### Finding a wanted band gap among crystals of space group P-4m2

Here the question is which of 9 crystals of space group P-4m2 has a band gap of 4.7 eV, within 0.1 eV. To answer it, I calculate the band gap with PBE0 in VASP 6.6.1, one crystal at a time. Before these calculations, I relaxed the crystal structures with PBEsol.

As a guide, here is the known mean atomic mass of each candidate.

| candidate | mean atomic mass (u) |
|---|---|
| Ti2Ni2SiGe | 52 |
| ZnCdO2 | 52 |
| Ga2SbAs | 84 |
| GaBAs2 | 58 |
| LuYNi2Sb2 | 104 |
| HfTiO4 | 48 |
| CuAgCl2 | 61 |
| ZrTiNi2Sn2 | 82 |
| Ga3InAs4 | 78 |

Within crystals of space group P-4m2, the earlier data show that a higher mean atomic mass usually means a smaller band gap. This guides which crystal I look at next.

For GaBAs2, the first crystal I calculate, the result is 1.8 eV. The result lies below the target. Next I take HfTiO4, with a lower mean atomic mass of 48 u, and obtain 4.7 eV. This candidate is the one I wanted, found after two runs.